This memo describes a search for the thickness of a film with (10-10) faces at which GaSb (wurtzite) has a band gap of 1.47 eV, with a tolerance of 0.04 eV. The calculations use r2SCAN in VASP 6.6.1. Only the following settings can be evaluated: 3.8, 7.6, 11.4 and 15.2 Å.

The starting point is 7.6 Å. The result there is 0.74 eV.

This is below the target. As a single run does not show in which direction to move, a second run is made at 11.4 Å. It gives 0.64 eV.

The last step went in the wrong direction, so the next run is made at 3.8 Å, on the other side. It gives 1.46 eV.

This is within the tolerance of the target, and the search ends.